The task was to find, by calculation with MACE-MPA-0 in MACE, the biaxial strain in the (001) plane at which WSi2 (I4/mmm) has a density of 9.55 g/cm³ within 0.02 g/cm³. I should say that runs are possible at 0, +1, +2 and +3 % and at nothing in between.

The first run, at +1 %, gave 9.68 g/cm³. The value so far is too high. Since stretching a crystal usually lowers its density, the next setting belongs on the side that corrects this, so I tried +3 %, which gives 9.40 g/cm³. A linear estimate from the last two runs gives about +1.9 %. The next run was therefore at +2 %, the nearest available setting, with a result of 9.54 g/cm³. That meets the target within the tolerance, so there was no need to go further. In all, the search used three runs.